We want to find, among 16 crystals that contain nitrogen, one with a density of 5.861 g/cm³, give or take 0.500 g/cm³. I calculate the density with PBEsol in Quantum ESPRESSO 7.5 for one candidate after the other.

For every candidate the mean atomic mass is already available, as shown in the following table.

| candidate | structure | mean atomic mass (u) |
|---|---|---|
| Al3BP2N2 | P-4m2 | 22.7 |
| YSc2AlN4 | C2/m | 32.7 |
| GaInN2 | I-42d | 53.1 |
| ZrTiNb4N6 | C2 | 49.6 |
| RuWN | P4/nmm | 99.6 |
| GaInN2 | P-4m2 | 53.1 |
| NbVCN | Pmm2 | 42.5 |
| Sc5AlN6 | P2/m | 28.0 |
| Al2PN | P-3m1 | 24.7 |
| B4As3N | P-43m | 35.3 |
| ScInN2 | P-6m2 | 46.9 |
| Ge2N2O | Cmc2_1 | 37.9 |
| ZrHfN | P-42_1m | 94.6 |
| YScAl2N4 | C2 | 30.5 |
| HfWN2 | Cm | 97.6 |
| Al4PN3 | Pm | 22.6 |

In earlier results for crystals that contain nitrogen, the ones with a higher mean atomic mass were mostly also the ones with a higher density, and that guided the order of the search.

The first calculation, for ZrTiNb4N6, gave 7.833 g/cm³.

The value is too high, so the next choice was B4As3N, whose mean atomic mass is lower at 35.3 u. It came out at 5.118 g/cm³.

A straight line through the last two results puts the target at a mean atomic mass of about 39.2 u. Of the candidates left, Ge2N2O comes nearest, at 37.9 u, and it gave 4.534 g/cm³.

With Ge2N2O, the result went the wrong way, which shows that the mean atomic mass doesn't decide everything. I continued the search. Since the result is below the target, I moved to a higher mean atomic mass and took ScInN2 (46.9 u), which gave 5.624 g/cm³.

Since that is close enough to 5.861 g/cm³, this crystal is the one the search was meant to find, and the search ends after four runs.